One candidate at a time, GFN1-xTB calculations in tblite 0.8.0 are used to find which of 15 crystals that contain aluminium reaches a Debye temperature of 301.52 K, to within 8.00 K. From earlier calculations, the mean nearest-neighbour distance is available for every candidate. These values are tabulated below.

```
candidate     structure  mean nearest-neighbour distance (Å)
AlGa2BiP4            Pm                               2.4364
Al3Ga2AsP4          R3m                               2.4083
Al5P4N              R3m                               2.2841
AlGaIn6P8            Pm                               2.5106
ScAl4Ga2InP8         Pm                               2.3833
AlGa2As3             Pm                               2.4488
AlB5P6               Cm                               2.0182
Al4As3P            P3m1                               2.3982
AlGa5As4P2           P1                               2.4293
AlInP2            P-4m2                               2.4389
AlGa5As6             Cm                               2.4723
Al5InP6            Pmm2                               2.4146
AlGa2In2AsP4         Cm                               2.4255
Al8AsP7              Cm                               2.3976
Al4As3P            Pmm2                               2.3909
```

Earlier results for crystals that contain aluminium show that those with a larger mean nearest-neighbour distance mostly have a lower Debye temperature. This trend, which holds for crystals that contain aluminium, was used to guide the choice.

The first candidate is AlB5P6. Its Debye temperature comes out as 810.01 K. Since the result is too high, AlGa2As3 follows, its mean nearest-neighbour distance being larger at 2.4488 Å. It gives 278.57 K. From a straight line through the latest two points, a mean nearest-neighbour distance of about 2.4302 Å is expected. AlGa5As4P2 (2.4293 Å) is calculated next: 303.09 K. This crystal is the one sought, and the search ends here.